Looking through crystals that contain sodium for a set effective hole mass

The task is to find, among 9 crystals that contain sodium, one with an effective hole mass of 1.184 mₑ, give or take 0.040 mₑ. Each candidate is calculated in turn with PBEsol+D3(BJ) in GPAW. A separate method, PBEsol, was used to relax the structures first.

The following table shows the minimum direct gap of each candidate. These values come from earlier calculations.

```
candidate    structure  minimum direct gap (eV)
NaLiSe2       P6_3/mmc                      0.5
NaLaMg4P4         P2/m                      0.9
NaLaMg4Sb4        P2/m                      0.5
Na6AsPSe4S4         P1                      1.0
NaN3              C2/m                      4.3
Na4HgP2           R-3m                      1.1
NaLaMg4As4        P2/m                      0.8
NaLaMg4Bi4        P2/m                      0.5
NaLiH4N2          Fdd2                      2.2
```

Among crystals that contain sodium, a larger minimum direct gap usually goes with a larger effective hole mass. The search uses this as a guide.

1. We start with NaLaMg4Bi4. The calculation gives 0.167 mₑ.
2. The result falls short. We turn to a crystal with a larger minimum direct gap: NaLiH4N2, at 2.2 eV. Its result is 1.160 mₑ.

This crystal matches 1.184 mₑ closely enough. The search is over.